Here we search among crystals. There are 9 crystals of space group P6_3/mmc to choose from. We want a density of 8.5 g/cm³ (within 0.5 g/cm³). Each calculation uses UPET with PET-OMat-S and covers one candidate.

To guide the choice, we use the mean atomic mass. It is known for all candidates, as listed below.

| candidate | mean atomic mass (u) |
|---|---|
| AlAgO2 | 41.7 |
| Cr2GeC | 47.2 |
| GaIr3 | 161.6 |
| Hf3Al3C5 | 61.5 |
| InCuO2 | 52.6 |
| YAl3NiPd | 55.8 |
| CaH2 | 14.0 |
| Ir | 192.2 |
| Nb2Al3Cu | 55.1 |

Among crystals of space group P6_3/mmc, a higher mean atomic mass mostly goes with a higher density. This guides our choice. First up: InCuO2. We get a density of 6.1 g/cm³. With the result below the target, the search moved to YAl3NiPd, whose mean atomic mass is higher at 55.8 u, and obtained 5.5 g/cm³. This is a setback. YAl3NiPd took us away from the target, against the rule of thumb. The mean atomic mass alone does not decide the result. We go on. Since the value is too low, a crystal with a higher mean atomic mass is chosen next. This is GaIr3, with 161.6 u, and it gives 18.3 g/cm³. Draw a straight line through the last two results. It puts the target at a mean atomic mass of about 80.6 u. Of the candidates left, Hf3Al3C5 comes nearest, at 61.5 u. It gives 8.5 g/cm³. This is close enough. Hf3Al3C5, with 8.5 g/cm³, meets the target. We needed four runs.